We determine the biaxial strain in the (001) plane at which RuAs2 (Pnnm) has a maximum zone-centre phonon frequency without LO shift of 313.4 cm⁻¹. The tolerance is 1.0 cm⁻¹. Calculations use PBEsol as implemented in CP2K 2026.2. Calculations are available only at -1, 0, +1 and +2 %.

The initial setting is +2 %. It yields 285.0 cm⁻¹. At the edge of the available range, the first setting gives a value below the target. The search is thus restricted to one side. Setting 0 % is tried next and yields 303.6 cm⁻¹. The last two runs define a straight line. This line meets the target at about -1.1 %. We use -1 %, the nearest available setting, and obtain 312.8 cm⁻¹. With this result inside the tolerance, the search stops.

All runs are listed below in the order in which they were made.

| strain (%) | max. phonon at Γ, no LO shift (cm⁻¹) |
|---|---|
| 2 | 285.0 |
| 0 | 303.6 |
| -1 | 312.8 |